## Screening sulfur vacancies for a target defect formation energy

Out of 11 sulfur vacancies, the goal is one with a defect formation energy of 1.734 eV, within 0.090 eV. Candidates are calculated one after another with PBE+D3(BJ) in VASP 6.6.1.

The maximum shift of a host atom of every candidate is available from previous calculations, listed below.

| candidate | crystal structure | defect | max. shift of a host atom (Å) |
|---|---|---|---|
| WSeS | P-3m1 | S vacancy, cell of 23 atoms | 0.056 |
| TiSn2Se5S | P3m1 | S vacancy, cell of 35 atoms | 0.689 |
| TaWSe2S2 | P3m1 | S vacancy (next to 3 W), cell of 23 atoms | 0.044 |
| Ta2PdS6 | C2/m | S vacancy (site 2 of 3), cell of 26 atoms | 0.169 |
| Hf2SeS3 | P3m1 | S vacancy (site 2 of 3), cell of 23 atoms | 0.055 |
| ZrHf3S8 | C2/m | S vacancy (site 4 of 4), cell of 23 atoms | 0.111 |
| Sb2S3 | R-3m | S vacancy (6-fold site), cell of 34 atoms | 0.316 |
| MoSeS | Cm | S vacancy (site 1 of 3), cell of 26 atoms | 0.069 |
| Sn4Se3S5 | Cm | S vacancy (site 5 of 5), cell of 23 atoms | 0.714 |
| PtSeS | C2/m | S vacancy, cell of 35 atoms | 0.086 |
| ZrSn3Se5S3 | Pm | S vacancy (next to 1 Sn and 2 Zr), cell of 23 atoms | 1.361 |

For sulfur vacancies, previous results suggest that the maximum shift of a host atom and the defect formation energy tend to move in opposite directions. So a candidate with a larger maximum shift of a host atom is likely to have a lower defect formation energy.

For the S vacancy in MoSeS, the first one tried, the defect formation energy is 3.210 eV. That is too high, so the next candidate should have a larger maximum shift of a host atom: the S vacancy in Sn4Se3S5, with 0.714 Å. It gives 1.702 eV. So this crystal is the one, found after two runs.